# Locating a prescribed maximum zone-centre phonon frequency without LO shift within crystals that contain germanium

Among 10 crystals that contain germanium, one with a maximum zone-centre phonon frequency without LO shift of 340.5 cm⁻¹, within 20.0 cm⁻¹, is wanted. Calculations with MACE-MPA-0 in MACE 0.3.16 treat one candidate at a time. The following table gives the mean nearest-neighbour distance of the candidates. The values come from earlier calculations.

```
candidate,structure,mean nearest-neighbour distance (Å)
ZrHfGeSnO8,I-4,1.9471
TiTaSiGe,Pmmm,2.6048
Y2GeSnO7,Cm,1.9213
Co3W3SiGe2,P-6,2.3788
Co7PtSiGe7,Cm,2.3417
WGeO4,P4/mmm,2.1367
MnMoGe2,P2_1,2.4910
ZrGeC2,R3m,2.0467
W3SiGe5,Fmm2,2.6520
TaGaGeC,P3m1,2.2192
```

Among crystals that contain germanium, a larger mean nearest-neighbour distance has in earlier results mostly gone together with a lower maximum zone-centre phonon frequency without LO shift. The search draws on this tendency. We begin with MnMoGe2, which gives 240.7 cm⁻¹. The value lies below the target. A smaller mean nearest-neighbour distance is called for, and Co7PtSiGe7, at 2.3417 Å, gives 322.3 cm⁻¹. This value is close enough to the target of 340.5 cm⁻¹. The search among the crystals ends here.